### Screening crystals that contain oxygen for a chosen value of the band gap

The question here is which of 10 crystals that contain oxygen has a band gap of 1.3 eV, within 0.2 eV. The band gap is calculated for one candidate at a time with PBEsol+D3 in SIESTA. Already known for all candidates, the mean atomic mass is collected in the table below.

| candidate | structure | mean atomic mass (u) |
|---|---|---|
| La2O3 | P-3m1 | 65.16 |
| Al2O3 | R-3c | 20.39 |
| KSbO3 | R-3 | 41.77 |
| AlGaAg2O4 | P-6m2 | 47.06 |
| CO2 | P6_222 | 14.67 |
| K2CaC2O6 | R-3m | 21.66 |
| SnO2 | rutile | 50.24 |
| KAgSiO3 | C2/c | 37.18 |
| KLaSn2O6 | I-42m | 51.14 |
| BaSrO4 | Cmmm | 48.16 |

For crystals that contain oxygen, earlier results indicate that a higher mean atomic mass usually comes with a smaller band gap. The search uses this as a guide.

The first candidate is BaSrO4, with a band gap of 2.4 eV. The result is too high, so the next candidate should have a higher mean atomic mass: KLaSn2O6, at 51.14 u, which gives 1.4 eV. At 1.4 eV, the result for KLaSn2O6 meets the target. In all, two runs were needed.